**Search among crystals that contain germanium for a crystal with a given band gap**

Calculations with LAK in VASP were run on one candidate at a time to find which of 13 crystals that contain germanium had a band gap of 1.90 eV, within 0.10 eV. Before these calculations, the structures had been relaxed with PBEsol. Each candidate is listed below with its mean atomic mass, which was known before the search.

```
candidate     structure  mean atomic mass (u)
Si3GeC2            Imm2                    30
Mg6SiGe2           Immm                    35
In2GeSnO6            R3                    52
AlFe3Ge           Pm-3m                    53
NiPd2PtSiGe3         Pm                    89
SiGeN2O              Cc                    29
RuGe              P2_13                    87
Si2GePbO8            C2                    39
Hf3Ge3N8           R-3m                    62
In4GeO8            C2/m                    51
Pt2Ir2Si3Ge          Pm                   116
GeSb2Te4          I-4m2                   118
Pd2Ir2Si3Ge          Pm                    94
```

The choice was guided by earlier results for crystals that contain germanium: in most of them, a higher mean atomic mass came with a smaller band gap.

1. The first calculation, for AlFe3Ge, gave 0.00 eV.
2. Since the last result fell short of the target, SiGeN2O was tried next, as its mean atomic mass of 29 u was lower. It gave 4.61 eV.
3. The last two results, joined by a straight line, suggested a mean atomic mass of about 43 u. The next run was therefore for Si2GePbO8, at 39 u, and gave 2.47 eV.
4. To bring the value down toward the target, In2GeSnO6 was taken next for its higher mean atomic mass of 52 u. The result was 1.85 eV.

This crystal met the tolerance, and the search ended with it. In total, four runs were made.